## The formation energy of crystals that contain iridium: finding a match to a target

The task: find which of 12 crystals that contain iridium reaches a formation energy of -0.429 eV/atom, within 0.030 eV/atom, calculating one candidate at a time with LDA in Quantum ESPRESSO.

For all candidates the mean atomic mass is known beforehand:

```
candidate	structure	mean atomic mass (u)
CoIrRu	P3m1	117
IrPS	Pmn2_1	85
Nb3Ir	Pm-3n	118
NiIr2Si6	Immm	68
ZrGaIr4	F-43m	155
IrRu2MoO8	Cmm2	52
Al7CoCu4Ir4	Cmm2	79
Ir3Ru2Si10	I4/mmm	71
IrSi	Pnma	110
IrRu2	C2/c	131
CoNi2IrSi8	C2/m	49
IrMo	WC type	144
```

In earlier results for crystals that contain iridium, mean atomic mass and formation energy mostly rise together, a higher mean atomic mass coming with a higher formation energy. The next candidate is chosen accordingly.

The first result, for CoNi2IrSi8, is -0.534 eV/atom. That is too low, so a crystal with a higher mean atomic mass comes next: IrRu2MoO8, with 52 u. It gives -1.577 eV/atom. IrRu2MoO8 does not follow the rule of thumb: its result is further from the target. Other factors besides the mean atomic mass play a part, and the search continues. To bring the value up, I chose IrMo, with a higher mean atomic mass of 144 u, and it gave -0.216 eV/atom. Through the last two results, a straight line meets the target near a mean atomic mass of 130 u. IrRu2, with 131 u, is closest of those left and gives -0.055 eV/atom. Against the rule of thumb, IrRu2 moved the result away from the target. The mean atomic mass alone does not decide, and the search continues. Since the result is too high, we move to IrSi, whose mean atomic mass of 110 u is lower. Its result is -0.727 eV/atom. Linear estimate from the last two results: a mean atomic mass of about 119 u. Next is Nb3Ir, nearest at 118 u, giving -0.419 eV/atom. This is the crystal that was looked for, and the search ends.